We determine the biaxial strain in the (100) plane at which the mean nearest-neighbour distance of NiCu (P4/mmm) reaches 2.45 Å, within 0.01 Å, using EAM calculations in LAMMPS 22 Jul 2025. Calculations are available only at 0, +1.5, +3 and +4.5 %.

A first run at 0 % returns 2.50 Å. The first run sat at the edge of the available settings and exceeded the target. The search therefore moved inward to +1.5 %, where the result was 2.47 Å. A straight line through the last two runs reaches the target at about +2.5 %. The nearest available setting, +3 %, gives 2.45 Å. This meets the target: at +3 %, the value is 2.45 Å.

The runs described above are listed below in the order in which they were made.

| strain (%) | mean nearest-neighbour distance (Å) |
|---|---|
| 0 | 2.50 |
| 1.5 | 2.47 |
| 3 | 2.45 |